The question is at which biaxial strain in the (10-10) plane the volume per atom of Ba3Nb2SnO9 (P-3m1) reaches 13.569 Å³, within 0.030 Å³. This is answered by calculations with PBEsol in VASP 6.6.1. It should be kept in mind that calculations are possible at -2, -1, 0, +1 and +2 % and at no other settings.

At 0 %, a value of 13.725 Å³ is obtained.

The value so far is too high. Since stretching a crystal usually gives it more volume, the next run uses -2 %, which gives 13.407 Å³.

A linear estimate from the last two runs puts the target at about -1.0 %. The closest setting available, -1 %, was used and gives 13.565 Å³.

This falls within the tolerance, so the search is complete after three runs.